Using VASP with AM05, we search for the share of In replaced by Sc at which the band gap of YAl2InN4 (P3m1) equals 1.994 eV, allowing 0.030 eV. Before the calculations, the structures were relaxed using PBE. Runs can be performed at 0, 33.3, 66.7 and 100 %, but not at any intermediate setting.

At 100 %, the first result is 2.124 eV. Starting from an extreme setting, the first result came out too high. This leaves the settings on one side only, and the next run, with 33.3 %, yields 1.832 eV. The last two runs suggest, on a straight line, a setting of about 70 %. We use 66.7 % and get 2.010 eV. That result meets the target of 1.994 eV within the tolerance, and we stop after three runs.